Using GPAW 26.7.0 with PBEsol, a series of runs is made to locate the biaxial strain in the (11-20) plane at which the volume per atom of AuSn (NiAs type) matches 22.835 Å³ to within 0.020 Å³. Only the settings 0, +1, +2 and +3 % are available for these runs.

A first calculation at +3 % returns 22.976 Å³. The value so far is too high. Since stretching a crystal usually gives it more volume, the next setting lies on the side this indicates, and +1 % gives 22.677 Å³. The last two points, joined by a straight line, meet the target at around +2.1 %. Taking the nearest available setting, +2 %, the result is 22.825 Å³. This is within tolerance of the target, so the search ends here.